Which of 8 crystals of space group P2/c has a band gap of 2.73 eV, to within 0.07 eV? To answer this, the band gap is calculated with LDA in Quantum ESPRESSO for one candidate at a time. Relaxation of the crystal structures was carried out in advance with r2SCAN+D3(BJ). The following table lists the candidates together with their known mean atomic mass.

```
candidate  mean atomic mass (u)
Hg2SO4                       71
ZrI4                        120
ZrBr4                        82
Mg2SO4                       21
Zn2SO4                       32
ZrCl4                        47
Cd2SO4                       46
Cu2SO4                       32
```

Previous results for crystals of space group P2/c indicate that the band gap is mostly larger where the mean atomic mass is higher. This relation informs the selection.

Zn2SO4 is calculated first and gives 2.50 eV.

Being too low, this value points to a crystal with a higher mean atomic mass. Cd2SO4, with 46 u, is calculated next and gives 1.60 eV.

With Cd2SO4, the result moves away from the target, in contrast to what the rule of thumb suggests. Since the mean atomic mass is clearly not decisive by itself, the search is continued. Since the value falls short of the target, the next candidate should have a higher mean atomic mass. The choice falls on ZrBr4 (82 u), which gives 2.68 eV.

Accordingly, this is the crystal that was looked for, and no further candidates need be examined.